This section searches for the pressure that brings the Fermi velocity of GdMgHgPt (F-43m) to 6.814 ×10⁵ m/s, to within 0.010 ×10⁵ m/s, using PBE calculations in VASP 6.6.1. Runs are possible at 0, 1.5, 3 and 4.5 GPa, and not at any setting in between.

The search starts at 0 GPa, with a result of 6.644 ×10⁵ m/s. The first run used a setting at one end of the available range, and its result was too low. Only settings on one side of it remain, so the next run uses 3 GPa, which gives 6.808 ×10⁵ m/s. The target, 6.814 ×10⁵ m/s, is reached within the tolerance, so the search ends.